I searched for the pressure at which the change in volume per atom of HfTiS2O2 (Cmmm) comes to -4.67 %, with a tolerance of 0.30 %, running PBEsol in Quantum ESPRESSO 7.5. The only settings I can do runs at are 4, 8, 12 and 16 GPa.

My first run was at 16 GPa, which gives -8.46 %. A run at one limit of the range gave a value that is too low. The search can only move inward from there. Next comes 8 GPa, with a result of -4.73 %. That falls inside the tolerance, and the search took two runs in total.